Which pressure gives AlGaIn2O6 (P-6m2) a density of 6.488 g/cm³, within 0.010 g/cm³? We answer this with LDA calculations in the unnamed code. Here the calculation accepts only a few settings, namely 0, 2, 4 and 8 GPa.

We start with 0 GPa and obtain 6.428 g/cm³.

The last value is too low, and pressure raises the density. So we step to 4 GPa, where the calculation returns 6.548 g/cm³.

A straight line through the last two runs reaches the target at about 2.0 GPa. The nearest available setting is 2 GPa, which gives 6.489 g/cm³.

This result meets the target within the tolerance, and the search ends.